# Setting the volume per atom of MgNiBi (half-Heusler) by pressure

The task is to determine the pressure that brings the volume per atom of MgNiBi (half-Heusler) to 20.3 Å³ within 0.1 Å³. All runs use PBE in VASP 6.6.1. Calculations can be carried out for 0, 1, 2 and 3 GPa only, and at no other setting.

A first calculation at 2 GPa returns 20.0 Å³.

Value so far: too low. Known behaviour: pressure lowers the volume per atom. Next setting: 1 GPa, result 20.3 Å³.

This meets the target. Final setting: 1 GPa. Final value: 20.3 Å³. Runs used: two runs.